For Si5Ge (C2/m) we search for the strain along [001] under uniaxial stress that gives a minimum direct gap of 0.641 eV within 0.007 eV. Each run is a PBEsol calculation in VASP. Calculations can be done at -1.5, -1, -0.5 and 0 %, and at no other setting.

At 0 % the result is 0.735 eV. Because the first run already used an extreme setting and its value was too high, the search can only move in one direction. We tried -0.5 % next, which gives 0.692 eV. A straight line through the last two runs reaches the target at about -1.09 %. The nearest setting we can use is -1 %, and it gives 0.645 eV. That is close enough to 0.641 eV to count, so the search ends after three runs.